We looked for the biaxial strain in its plane that brings the band gap of MoSeS (single layer) to 1.586 eV (tolerance 0.020 eV), calculating with PBEsol in VASP 6.6.1. Only -1, 0, +1 and +2 % can be used as settings for the runs.

The first run, at 0 %, gives 1.702 eV.

The value lies above the target, so a second point at −1 % was calculated to fix the direction. It gives 1.708 eV.

The result moved away from the target, so the next run is at +2 %, in the opposite direction, giving 1.386 eV.

Between 0 % and +2 % the target must be crossed, so +1 % comes next. It gives 1.598 eV.

Close enough to 1.586 eV, so the search is complete.

For reference, the table below gives every run in the order it was made.

```
strain (%)  band gap (eV)
0                   1.702
−1                  1.708
2                   1.386
1                   1.598
```